## Finding the share of P replaced by As that gives LiZnP (half-Heusler) the wanted lattice parameter a

At which share of P replaced by As does LiZnP (half-Heusler) have a lattice parameter a of 5.8920 Å? We accept a deviation of 0.0100 Å. The calculations use PBEsol in GPAW 26.7.0. You can run the calculation at 0, 25, 50, 75 and 100 %, but at no other setting.

We start at 0 %. The result is 5.6843 Å.

Our first run took an end setting. The value came out too low. So we can only move in one direction. We try 50 % and get 5.7856 Å.

The step helped, but not enough. The next run is further on, at 100 %. It gives 5.8879 Å.

This lies within the tolerance. The search took three runs.